# Identifying a crystal with a required effective electron mass among crystals of space group Cm that contain phosphorus

We sought, among 10 crystals of space group Cm that contain phosphorus, a crystal with an effective electron mass of 0.379 mₑ, within 0.010 mₑ. The effective electron mass was calculated for one candidate at a time with PBEsol in Quantum ESPRESSO. Earlier calculations provide the band gap for every candidate. These values are collected in the following table.

| candidate | band gap (eV) |
|---|---|
| Al2In3As2P3 | 0.88 |
| AlInSbP | 0.47 |
| Ga5InAs3P3 | 0.64 |
| AlGa2In3P6 | 0.93 |
| AlIn2AsP2 | 0.87 |
| Ga5InP6 | 1.12 |
| Al4Ga2As5P | 1.03 |
| GaIn4AsP4 | 0.39 |
| Al3Ga2InP6 | 1.39 |
| Al5BP6 | 1.09 |

Previous results for crystals of space group Cm that contain phosphorus show a general tendency for the effective electron mass to be larger when the band gap is larger, and candidates were chosen with this in mind.

1. Starting with Ga5InAs3P3, the calculated effective electron mass is 0.078 mₑ.
2. This is too low, so a crystal with a larger band gap was chosen next: Al3Ga2InP6, with a band gap of 1.39 eV. It gives 0.385 mₑ.

The search thus ends with this crystal, whose value agrees with the target of 0.379 mₑ within the tolerance.